The biaxial strain in the (0001) plane at which TaS2 (R-3m) reaches a chosen density

The question was at which biaxial strain in the (0001) plane the density of TaS2 (R-3m) comes to 7.353 g/cm³, within 0.009 g/cm³. I answered it by calculations with PBE+D3(BJ) in VASP. Runs are possible only at the following settings: -1.5, -1, -0.5 and 0 %.

At 0 %, the first calculation gave 7.229 g/cm³.

With the result too low, I relied on the fact that stretching a crystal usually lowers its density. That points towards -1 %, which gave 7.351 g/cm³. As this is within the tolerance, no further runs were needed. The search took two runs in total.